For VFeO3 (R3c), the biaxial strain in the (0001) plane is sought at which the strain normal to the plane equals 2.1 % within 0.3 %. All runs use r2SCAN in VASP 6.6.1. The data cover the settings -3, -1.5, +1.5 and +3 % and no others.

The search begins at -1.5 %, with a result of 1.5 %.

It is known that a crystal that is stretched in a plane usually gets thinner across it. With the current value too low, the next run uses -3 % and yields 2.9 %.

The search ends without a match. The target of 2.1 % falls between the results for -3 % and -1.5 %, two neighbouring settings, and neither is within the tolerance. -1.5 % is closer, with 1.5 %, and a straight line between the results meets the target at about -2.1 %.